Take 9 crystals that contain neodymium. We're looking for a volume per atom of 14.6 Å³, to within 0.3 Å³. We compute one candidate at a time, with PBE in VASP 6.6.1.

Here's the mean atomic mass of each candidate. That part is known already.

| candidate | structure | mean atomic mass (u) |
|---|---|---|
| NdCo2Pb2 | P4/nmm | 135.3 |
| PrNdNi12As7 | P-6 | 72.1 |
| RbNdFe4As4 | P4/mmm | 75.3 |
| NdSmMn2Ni8 | Pmmm | 72.8 |
| NdNiGe3 | Cmmm | 84.2 |
| NdAlO3 | R-3c | 43.8 |
| Nd2Ni12As7 | P-6 | 72.2 |
| NdNiGe4 | Cmmm | 82.2 |
| Nd2Fe4Co13 | R3m | 67.3 |

In crystals that contain neodymium, earlier results link the two. A higher mean atomic mass mostly means a larger volume per atom. We let that steer the choice.

The first run is RbNdFe4As4, and it gives 19.5 Å³. The value is too high, so we move to a lower mean atomic mass. We take NdAlO3 (43.8 u) and get 10.8 Å³. Put a straight line through the last two results. It puts the target at a mean atomic mass of about 57.6 u. Of those left, Nd2Fe4Co13 comes closest, at 67.3 u. It gives 13.2 Å³. Too low. So next we want a higher mean atomic mass. That's NdSmMn2Ni8, at 72.8 u. It gives 14.4 Å³. That matches 14.6 Å³. This is the one. It took four runs.